Using PBEsol in VASP 6.6.1, I calculate the ionisation energy of 11 films that contain aluminium one by one until one comes to 4.270 eV, within 0.060 eV. For each candidate, the band gap is known from earlier work, and I collect the values in the following table.

```
candidate          crystal structure                    film  band gap (eV)
Al3In2AsP4(11-20)                R3m                   8.0 Å           1.30
AlInSbAs(11-20)                 P3m1                   6.5 Å           0.67
AlIn2Cu3O6(010)                 C2/m                   4.7 Å           0.33
InAlN2(11-20)                      –  8 Å, In at the surface           1.02
YScAl2N4(11-20)                 R-3m                   7.8 Å           0.74
Al5As3P2(11-20)                  R3m                   7.9 Å           1.11
Al4GaSb5(11-20)                  R3m                   8.7 Å           0.61
AlInCdO4(11-20)                  R3m                   5.0 Å           0.99
AlInP2(11-20)                    R3m                   6.0 Å           0.56
SrAl2Si2(11-20)                P-3m1                   4.2 Å           0.66
GaAlAs2(11-20)                  P3m1                   4.0 Å           1.86
```

Among films that contain aluminium, earlier results show that a larger band gap mostly comes with a higher ionisation energy. So I use the band gap to decide which candidate to try.

1. The first candidate is GaAlAs2(11-20), and its ionisation energy comes out as 5.655 eV.
2. This is too high, so I take a crystal with a smaller band gap next: InAlN2(11-20), whose band gap is 1.02 eV. It gives 5.350 eV.
3. The result is above the target. I therefore choose AlIn2Cu3O6(010), with a smaller band gap of 0.33 eV, and get 4.287 eV.

AlIn2Cu3O6(010) meets the target with 4.287 eV, after three runs.